The aim is to find, among 14 crystals of space group R3m that contain arsenic, one whose shear modulus equals 19 GPa within 1 GPa. Candidates are calculated one at a time with MACE-MPA-0+D3(BJ), using MACE 0.3.16. For each candidate, the mean nearest-neighbour distance from earlier calculations is given below.

```
candidate     mean nearest-neighbour distance (Å)
In5As3P2                                    2.600
BiAsTe2S                                    2.882
Ga4InAs2P3                                  2.413
Al2SbAs                                     2.499
In5Sb2AsP2                                  2.631
Ga3B2SbAs4                                  2.265
BeSnAs2                                     2.373
Al5SbAs4                                    2.465
Ga2In2Sb3As                                 2.659
Ga5SbAs2P2                                  2.413
In5SbAs4                                    2.666
Al5SbAs2P2                                  2.409
Al5Sb2As3                                   2.485
Ga4In3Sb4As3                                2.598
```

Earlier results for crystals of space group R3m that contain arsenic link a larger mean nearest-neighbour distance to a lower shear modulus in most cases, and the candidates are chosen accordingly.

For Ga4InAs2P3, the first candidate, the shear modulus comes out as 35 GPa. To lower the result, we select In5SbAs4, with a larger mean nearest-neighbour distance of 2.666 Å. Its value is 18 GPa. The search is thus complete after two runs, with this crystal as the result.